Matching a set minimum direct gap within a group of crystals of three elements

Task: find which of 10 crystals of three elements has a minimum direct gap of 0.57 eV within 0.10 eV, calculating the minimum direct gap with WC in SIESTA for one candidate at a time. Each structure was first relaxed with r2SCAN.

Candidates with their known mean atomic mass:

| candidate | structure | mean atomic mass (u) |
|---|---|---|
| NbRhSi | half-Heusler | 74.6 |
| ScTaO4 | P2/c | 48.3 |
| CaTiO3 | I4/mcm | 27.2 |
| Ba3WO6 | R-3 | 69.2 |
| YScO3 | Imma | 36.4 |
| Hf3SnO8 | C2/m | 65.2 |
| Sr3WO6 | R-3 | 54.3 |
| B3SbAs2 | Imm2 | 50.7 |
| Zn2Cd3Se5 | R3m | 86.3 |
| AlIn4P5 | I-4m2 | 64.1 |

For crystals of three elements, earlier results link a higher mean atomic mass mostly to a smaller minimum direct gap. The next candidate is picked accordingly.

The first candidate is YScO3, with a minimum direct gap of 3.50 eV.

To come down, the search turns to a higher mean atomic mass: NbRhSi (mean atomic mass 74.6 u) yields 0.76 eV.

Above the target, so a higher mean atomic mass is needed: Zn2Cd3Se5, at 86.3 u, gives 0.63 eV.

This matches 0.57 eV within the tolerance, so this crystal is the one looked for.